The task is to find the share of F replaced by Br at which NaF (rock salt) has a lattice parameter a of 6.0229 Å, to within 0.0700 Å, using calculations with PBE in VASP 6.6.1. You are limited to the settings 0, 25, 50, 75 and 100 %, and no runs can be made at values in between.

We begin with a run at 75 %, which gives 5.8264 Å.

Because the result is too low and a single run says nothing about the direction, we add a run at 100 %. The result is 6.0363 Å.

This lies within the tolerance of the target, so the search ends here.

For an exact value of 6.0229 Å, interpolation between the runs gives a setting of about 98.4 %.